For FeNiPd2 (P2/m), the question is which pressure brings the mean nearest-neighbour distance to 2.5736 Å, within 0.0020 Å. Runs with PBEsol in VASP 6.6.1 settle it. We are restricted to the settings 0, 4, 8 and 12 GPa, since these are the only ones for which calculations can be run.

Starting at 0 GPa, we find 2.6034 Å. It helps here to recall that pressure usually brings the atoms closer together. The value obtained so far is too high, so the next run uses 4 GPa, on the side this indicates, and yields 2.5879 Å.

By a linear estimate from the two latest runs the target lies at about 7.7 GPa, so the next run is made at 8 GPa, the nearest setting available. It gives 2.5738 Å. That is within the tolerance, and the search stops here.

Taken together, the runs just described form the sequence shown in the table below.

| pressure (GPa) | mean nearest-neighbour distance (Å) |
|---|---|
| 0 | 2.6034 |
| 4 | 2.5879 |
| 8 | 2.5738 |